## Finding the share of Ge replaced by In that gives GeS (Pnma) a chosen distance to the site's neighbours

We look for the share of Ge replaced by In that brings the distance to the site's neighbours of GeS (Pnma) to 2.72 Å, allowing a tolerance of 0.01 Å. The calculations use rev-vdW-DF2 in Quantum ESPRESSO 7.5. Since calculations could be done at 0, 6.25, 12.5 and 25 % only, the question must be answered among these values.

A first calculation at 0 % yields 2.46 Å. Starting from the end of the range gave a value that was too low. That leaves settings on one side only. With 12.5 % the result is 2.69 Å. Still short of the target, we push on to 25 %, where the result is 2.71 Å. We have thus reached 2.72 Å within the tolerance, and the search finishes here.